## Density of CdSe (wurtzite) as a function of pressure

We look for the pressure at which CdSe (wurtzite) has a density of 6.04 g/cm³, within 0.03 g/cm³. The runs use r2SCAN in VASP. Only the following settings are available for calculation: 0, 2, 4, 6 and 8 GPa.

At 0 GPa, the first run yields 5.49 g/cm³. The value so far is too low. Since pressure raises the density, the next run uses 4 GPa. It gives 5.87 g/cm³. From the last two runs, a straight line puts the target near 5.8 GPa. Taking the closest setting, 6 GPa, gives 6.03 g/cm³. With 6.03 g/cm³ at 6 GPa, the condition is fulfilled after three runs.

The following table gives all runs in chronological order.

| pressure (GPa) | density (g/cm³) |
|---|---|
| 0 | 5.49 |
| 4 | 5.87 |
| 6 | 6.03 |